The aim is to find which of 15 crystals of space group P3m1 has a band gap of 0.931 eV, within 0.200 eV. The band gap is calculated for one candidate at a time with B3LYP in PySCF. All structures used here had first been relaxed with PBEsol. The mean atomic mass is already known for each candidate and is listed in the table below.

| candidate | mean atomic mass (u) |
|---|---|
| ZnCdSe2 | 83.93 |
| HgCdTe2 | 142.05 |
| Cd2HgTe3 | 134.70 |
| Cd2SeS | 83.96 |
| Cd2AsCl | 83.80 |
| Al3SbAs2 | 58.76 |
| LaScO3 | 46.37 |
| GaAlSb2 | 85.06 |
| Si3Ge | 39.22 |
| CdHgTeSe | 129.89 |
| ScCuS2 | 43.16 |
| ZnCdTe2 | 108.25 |
| B2PN | 16.65 |
| LaYO3 | 55.16 |
| Cd2HgSe3 | 110.39 |

For crystals of space group P3m1, earlier results show that a higher mean atomic mass mostly goes with a smaller band gap, and the choice of candidates followed this trend. The first candidate is Si3Ge, and its band gap comes out as 1.683 eV. The value lies above the target. The next candidate, LaYO3, has a higher mean atomic mass of 55.16 u and gives 5.948 eV. The result of LaYO3 goes against the rule of thumb and lies further from the target, so the mean atomic mass does not explain everything. The search continues. Since the value is too high, the next candidate is HgCdTe2, with a higher mean atomic mass of 142.05 u. Its result is 0.813 eV. This crystal meets the target within the tolerance, which ended the search after three runs.